# Finding the pressure for a set lattice parameter a in GaSb (wurtzite)

Here, PBEsol calculations in VASP 6.6.1 locate the pressure that gives GaSb (wurtzite) a lattice parameter a of 4.252 Å to within 0.005 Å. Runs are possible at 0, 1, 2, 3 and 4 GPa only.

The first run, at 0 GPa, gives 4.307 Å. The value so far is too high. Since pressure usually shortens the lattice parameters, the search moves to 1 GPa, which gives 4.280 Å. A linear estimate from the last two runs puts the target near 2.0 GPa. The run at 2 GPa, the closest setting available, gives 4.255 Å. With this result inside the tolerance, the search concludes after three runs.